# Adjusting uniaxial strain along z to reach a chosen band gap in InP (zinc blende)

This search varies the uniaxial strain along z for InP (zinc blende). The target band gap is 0.95 eV, within 0.01 eV. Each run is a calculation with r2SCAN in the unnamed plane-wave code. The choice of setting is limited to 0, +0.5, +1, +1.5, +2, +2.5 and +3 %.

First run at +2.5 %. Result: 0.84 eV. Too low. With one run, the way to go is unclear. The second run, at +1 %, gives 0.95 eV. The run at +1 % gives 0.95 eV. This meets the target of 0.95 eV. Total: two runs.